To find where the volume per atom of HfTiSn2O6 (Amm2) comes to 13.62 Å³, within 0.02 Å³, we vary the strain along [001] under uniaxial stress and calculate each setting with PET-MAD-S 1.6 in UPET. Only the settings -2.4, -1.2, 0, +1.2 and +2.4 % are available for calculation.

Starting at -1.2 %, we get 13.53 Å³. So far the result is too low, and physics points the way: stretching a crystal usually gives it more volume. The search therefore tries 0 % and obtains 13.62 Å³. The value falls inside the tolerance around the target, which ends the search after two runs.